Searching crystals that contain copper for a given density

Task: among 11 crystals that contain copper, identify one whose density is 6.85 g/cm³ to within 0.10 g/cm³. The density is obtained with PBE calculations in the unnamed plane-wave code, one crystal at a time. The mean atomic mass, already known for each candidate, is listed below.

```
candidate,structure,mean atomic mass (u)
CuCl,zinc blende,49.5
Mn3Cu,P-6m2,57.1
AlCu3,Cu3Au type,54.4
CuO,P2_1/c,39.8
CuO3,Cu3Au type,27.9
Cu2O,antifluorite,47.7
Cu5Rh8RuOs2,P1,101.4
ZnCu,CsCl type,64.5
CuAs3,Cu3Au type,72.1
YCu2Sb3,P6/mmm,96.9
Cu4WS4,P6/mmm,62.9
```

In earlier results for crystals that contain copper, the mean atomic mass and density mostly rise together, a higher mean atomic mass going with a higher density. This shapes the choice.

Starting with Mn3Cu, the calculated density is 8.45 g/cm³. Too high, so CuO is tried next, with its lower mean atomic mass of 39.8 u. Result: 5.84 g/cm³. From the last two results, a straight line places the target at about 46.5 u in mean atomic mass. We take Cu2O (47.7 u) and obtain 6.88 g/cm³. That matches the target within the tolerance, and the search is complete after three runs.